# Screening crystals of space group P6_3/mmc by volume per atom

The task is to find which of 15 crystals of space group P6_3/mmc comes to a volume per atom of 34.6 Å³, allowing 0.4 Å³. The candidates are calculated with PBE+U in VASP 6.6.1, one at a time. The mean atomic mass of each candidate is already known and is listed in the table below.

| candidate | mean atomic mass (u) |
|---|---|
| Cs3MnFe2F9 | 49 |
| Gd2MgAl3 | 70 |
| GaCd4FeO7 | 53 |
| Eu2LuNi7C2 | 76 |
| RbNiF3 | 40 |
| Eu2SnBi3 | 175 |
| Sr3Cr2MoO9 | 40 |
| GdAl3C3 | 39 |
| Mn4GaHgO7 | 46 |
| SrEu2Ti3O9 | 45 |
| Rb3Mn2ZnF9 | 40 |
| Gd2NiAs2 | 105 |
| BaSr3V2O9 | 43 |
| Mn5InO7 | 39 |
| GdNi5Pb | 94 |

Previous results for crystals of space group P6_3/mmc indicate that the volume per atom is mostly larger where the mean atomic mass is higher. This relation guided the search.

For the first candidate, Eu2LuNi7C2, the calculated volume per atom is 13.6 Å³.

Since the result is below the target, a crystal with a higher mean atomic mass is chosen next. This is Eu2SnBi3, whose mean atomic mass is 175 u, and it gives 34.5 Å³.

With this value inside the tolerance, this crystal is the one that was looked for.